## Search over strain along [010] under uniaxial stress for a target Fermi velocity in SiSnPbC (Pmm2)

The objective was a Fermi velocity of 8.67 ×10⁵ m/s (tolerance 0.03 ×10⁵ m/s) for SiSnPbC (Pmm2), adjusted through the strain along [010] under uniaxial stress. Runs were done in GPAW with local orbitals with LDA. The structures were not relaxed in these runs. They had been relaxed earlier with rev-vdW-DF2. No runs could be made outside the settings -2, -1, 0, +1 and +2 %.

A first calculation at 0 % returned 8.82 ×10⁵ m/s. This was too high. With only one run, the direction was not yet known, so a second run was made at +2 %. It gave 8.53 ×10⁵ m/s. A linear estimate from the last two results put the target at about +1.0 %. The run was made at +1 %, the closest setting, and gave 8.67 ×10⁵ m/s. This satisfied the target value, 8.67 ×10⁵ m/s, within the tolerance. The search was stopped after three runs.